Which of 12 crystals that contain aluminium has a minimum direct gap of 0.95 eV, within 0.20 eV? Candidates were calculated one at a time using HSE03 in VASP 6.6.1. The structures were not relaxed in these runs. They had been relaxed earlier with r2SCAN.

The mean atomic mass was known for each candidate in advance:

| candidate | structure | mean atomic mass (u) |
|---|---|---|
| Al3In2As4P | Imm2 | 64.1 |
| SrTiAl2O6 | P4/mmm | 28.5 |
| AlGa2InAs4 | Cm | 72.6 |
| Al4GaAsP4 | R3m | 37.6 |
| ScAl3N4 | Cm | 22.7 |
| Al3Ga2Sb4As | Imm2 | 78.2 |
| AlN | P4_2/mnm | 20.5 |
| Al7As6P | R3m | 47.8 |
| AlGaIn2As4 | R3m | 78.3 |
| Sc3AlN4 | C2/m | 27.2 |
| AlGa2B3N6 | Cm | 23.6 |
| AlB2PN2 | P3m1 | 17.9 |

Among crystals that contain aluminium, earlier data showed mean atomic mass and minimum direct gap mostly moving in opposite directions: a higher mean atomic mass usually meant a smaller minimum direct gap. Candidates were picked accordingly.

The initial candidate, ScAl3N4, yielded a minimum direct gap of 4.85 eV.

The value was above the target. AlGaIn2As4 followed, with a higher mean atomic mass of 78.3 u, and yielded 0.61 eV.

Drawing a straight line through the last two points gave a mean atomic mass of about 73.8 u. AlGa2InAs4, with 72.6 u, was nearest among those left and yielded 0.85 eV.

This crystal satisfied the criterion, and the search was closed.